## Finding the share of Co replaced by Pt that gives FeCo2Ni (R3m) the wanted volume per atom

The volume per atom of FeCo2Ni (R3m) depends on the share of Co replaced by Pt. Target: 11.10 Å³, tolerance 0.10 Å³. Each run is a PBE calculation in VASP. Runs are possible at 0, 25, 50, 75 and 100 % only.

Run 1 at 75 % gives 13.26 Å³.

Too high. The direction is not yet known. A probe at 50 % gives 12.64 Å³.

Still short of the target. We continue in the same direction to 0 % and get 11.05 Å³.

That meets the target of 11.10 Å³ within the tolerance. No further runs are needed.